The workflow varies the biaxial strain in the (0001) plane for Bi3Se4 (R-3m). It stops when the calculated mean nearest-neighbour distance is within 0.001 Å of 2.889 Å. All runs use r2SCAN+D3(BJ) in VASP. Calculations are restricted to the settings -3, -2, -1 and 0 %.

Run one uses 0 %. It yields 2.903 Å. The current value is too high. It is known that stretching a crystal usually moves its atoms apart. The search therefore moves to -1 %, which gives 2.895 Å. A linear estimate from the last two runs puts the target near -1.8 %. The closest setting that can be used is -2 %. It gives 2.888 Å. The result is close enough to the target. The search finishes after three runs.